The lattice parameter a of GaPO4 (P3_121) should come to 5.060 Å, within 0.002 Å. Runs with SevenNet-0 in SevenNet search for the share of Ga replaced by Al that gives it. The only available settings are 0, 33.3, 66.7 and 100 %.

A first run at 66.7 % yields 5.050 Å.

The result is too low. To find the direction, a second run is made at 100 %, which gives 5.061 Å.

The target, 5.060 Å, is reached within tolerance, so the search ends here after two runs.

By interpolation between runs, the value 5.060 Å falls at about 97.0 %.